# Looking through crystals of 5 elements for a crystal of the right minimum direct gap

We want to find, among 11 crystals of 5 elements, one with a minimum direct gap of 3.512 eV (within 0.200 eV). Each candidate is calculated in turn using mBJ in VASP 6.6.1. All structures used here come from an earlier relaxation with PBEsol.

Here is the mean atomic mass of every candidate, which is already available.

| candidate | mean atomic mass (u) |
|---|---|
| MgCdCu4Si2Se8 (Pm) | 67.43 |
| BaSrZrSnO6 (P4/mmm) | 53.09 |
| Hg2Pb2Te2SeS (Pmm2) | 147.73 |
| Na2InH4ClO4 (P4/nmm) | 22.02 |
| ZnHgSiSe2S2 (P-4) | 73.73 |
| HfSi2Ge4SnO16 (C2/m) | 37.49 |
| BaSrZrSnO6 (F-43m) | 53.09 |
| Na2GaH4ClO4 (P4/nmm) | 18.27 |
| CsBe2BO3F2 (R32) | 27.53 |
| LiTaNbHO6 (R3) | 37.78 |
| BaSrHfTiO6 (F-43m) | 54.73 |

To choose the next candidate, it helps that for crystals of 5 elements a higher mean atomic mass has mostly gone with a smaller minimum direct gap in earlier results.

The first candidate is MgCdCu4Si2Se8, with a minimum direct gap of 1.391 eV. This is too low. Going to a lower mean atomic mass leads to LiTaNbHO6, at 37.78 u, which gives 4.069 eV. Too high, so the next choice is BaSrZrSnO6 (P4/mmm), whose mean atomic mass is higher at 53.09 u. The result is 3.839 eV. The value is above the target. A crystal with a higher mean atomic mass is needed, so I took BaSrHfTiO6 (mean atomic mass of 54.73 u), and it gives 3.595 eV. This crystal matches the target within tolerance, which ends the search.